The question in this part is which of 12 crystals of three elements has an effective electron mass of 0.196 mₑ, within 0.010 mₑ, where the effective electron mass is calculated for one candidate at a time with PBE+D3(BJ) in GPAW. All calculations were done on structures that had previously been relaxed with PBE. The following table summarises the minimum direct gap of each candidate as known from earlier calculations.

| candidate | structure | minimum direct gap (eV) |
|---|---|---|
| MgSiO3 | R32 | 5.12 |
| Ga3InO6 | Cm | 1.32 |
| Au2BrCl | I4_1md | 2.01 |
| MgZn3Te4 | Cm | 1.18 |
| MgZn3O4 | Cm | 1.27 |
| MgZn3S4 | Cm | 2.25 |
| Mg3ZnO4 | Cmmm | 3.24 |
| Ga8SbP7 | Cm | 0.46 |
| Lu2ZnS4 | spinel | 0.70 |
| Zn4Te3Se | P3m1 | 0.60 |
| MgZn3Se4 | Cm | 1.40 |
| MgZnSe2 | P3m1 | 1.54 |

For crystals of three elements, earlier results indicate that a larger minimum direct gap usually goes together with a larger effective electron mass. This helped in deciding which candidate to try.

The first calculation was done for Ga8SbP7, and the result is 0.097 mₑ. The value is below the target, so the search moves to a candidate with a larger minimum direct gap. This is MgZn3O4, whose minimum direct gap is 1.27 eV, and it gives 0.205 mₑ. As this falls within the allowed deviation from 0.196 mₑ, this crystal is the one that was sought, and the search stopped here.